## Biaxial strain in the (0001) plane and the mean nearest-neighbour distance of Zn2SeS (P3m1)

For Zn2SeS (P3m1), the question is which biaxial strain in the (0001) plane gives a mean nearest-neighbour distance of 2.401 Å within 0.002 Å. Each run is a PBE calculation in Quantum ESPRESSO. The answer is limited to the computed settings, which are -1.5, 0, +1.5 and +3 %.

The search begins at 0 % with a result of 2.388 Å. The last result is too low. As stretching a crystal usually moves its atoms apart, the next candidate is +3 %, whose run gives 2.414 Å. A straight line through the last two runs reaches the target at about +1.5 %. The nearest available setting, +1.5 %, gives 2.401 Å. The result lies within the tolerance, and the search stops here.

In the following table, the runs are listed in the order in which they were carried out.

```
strain (%),mean nearest-neighbour distance (Å)
0,2.388
3,2.414
1.5,2.401
```